# Picking a crystal by its mean nearest-neighbour distance: a look at crystals of two elements

Out of 11 crystals of two elements, which one comes to a mean nearest-neighbour distance of 2.693 Å, within 0.030 Å? We check the candidates one after another with r2SCAN in the unnamed plane-wave code.

The table below gives the mean atomic mass, which is known for all candidates:

```
candidate   structure  mean atomic mass (u)
AgO          P4_2/mmc                  61.9
WP2              C2/m                  81.9
SnC             I-4m2                  65.4
ZrAs        rock salt                  83.1
CoPd8          I4/mmm                 101.1
InAg3           P-3m1                 109.6
SnO2           P6_422                  50.2
Cr3Sn        P6_3/mmc                  68.7
HfIr3      Cu3Au type                 188.8
NbC         rock salt                  52.5
MgSn3        P6_3/mmc                  95.1
```

Earlier results for crystals of two elements offer a useful guide: those with a higher mean atomic mass mostly have a larger mean nearest-neighbour distance as well.

HfIr3 goes first, and its mean nearest-neighbour distance comes out at 2.787 Å.

The result is above the target, so we turn to a crystal with a lower mean atomic mass, namely CoPd8 (101.1 u), which gives 2.704 Å.

This is the crystal we were looking for.